We have 10 crystals of space group I4_1md and want one whose mean nearest-neighbour distance is 1.79 Å, give or take 0.03 Å. The mean nearest-neighbour distance is calculated with WC in SIESTA 5.4.2, one candidate at a time. The table gives the known mean atomic mass of each candidate.

```
candidate	mean atomic mass (u)
NbP	62
TiSiO4	23
TiMoN	53
NbNO	41
GeSnO4	43
NbAs	84
LaNiSi	75
SiGeO4	27
TaAlO4	45
TaAs	128
```

In earlier results for crystals of space group I4_1md, those with a higher mean atomic mass have tended to show a larger mean nearest-neighbour distance, and we use that to choose the next candidate.

Starting with NbNO, we get a mean nearest-neighbour distance of 1.94 Å. To bring the value down to the target, we chose a crystal with a lower mean atomic mass, namely SiGeO4 at 27 u. The result is 1.80 Å. That matches the target of 1.79 Å, so this crystal is our answer and the search is done.